Calculations with PBE, performed in CP2K, are used to determine the biaxial strain in the (001) plane at which the in-plane stress of HfTiPb2O6 (I4/m) equals −2.215 GPa to within 0.400 GPa. Within this study, a crystal can be evaluated at -1.6, -0.8, +0.8 and +1.6 % only.

Starting at +1.6 %, one obtains 4.306 GPa. The result up to this point is too high. Given that more stretching needs more tensile stress, the setting +0.8 % is examined next. It gives 2.188 GPa. A linear estimate from the last two runs places the target near −0.86 %. The closest setting available is −0.8 %, which yields −2.219 GPa. This value satisfies the tolerance, and the search therefore ends.